Among 9 crystals that contain hafnium, we seek a band gap of 4.4 eV, allowing a deviation of 0.2 eV. Calculations with revPBE in SIESTA 5.4.2 proceed one candidate at a time. The geometries rest on PBEsol, with which we relax each crystal before the calculations reported here.

The following table lists the mean atomic mass of each candidate, which is known beforehand.

| candidate | structure | mean atomic mass (u) |
|---|---|---|
| Sr2HfTiO6 | Pmm2 | 50 |
| Sr3HfSnO7 | I4mm | 56 |
| HfZn2 | cubic Laves | 103 |
| Zr3HfO8 | Pmm2 | 48 |
| ZrHfSi2O8 | I-4 | 38 |
| Hf4Se3S5 | Cm | 93 |
| BaCaHf2O6 | P4/mmm | 63 |
| HfWO5 | I4mm | 63 |
| Hf2NbN3 | Immm | 82 |

The choice of the next candidate follows a trend seen in earlier results for crystals that contain hafnium: a higher mean atomic mass mostly comes with a smaller band gap.

1. For Sr3HfSnO7, our first candidate, the calculation yields 3.1 eV.
2. The value lies below the target. We therefore choose ZrHfSi2O8, with a lower mean atomic mass of 38 u, and obtain 4.4 eV.

ZrHfSi2O8 meets the target with 4.4 eV, after two runs.